Reaching a wanted density in VWSi2Ge2 (P4/mmm): a scan of the biaxial strain in the (001) plane

The aim is to find the biaxial strain in the (001) plane at which the density of VWSi2Ge2 (P4/mmm) reaches 8.933 g/cm³, within 0.030 g/cm³. Calculations with r2SCAN in GPAW 26.7.0 are used to answer this. At settings other than -2, -1, 0, +1 and +2 %, no runs could be done.

A first run at +2 % results in 8.401 g/cm³. Up to this point the value was too low. It is known that stretching a crystal usually lowers its density, so the search moved to 0 % and obtained 8.672 g/cm³. A linear estimate from the last two runs puts the target at about -1.9 %, so the next run is at -2 %, the nearest setting available. It gives 8.944 g/cm³. The difference from the target is within the tolerance, and the search was complete after three runs.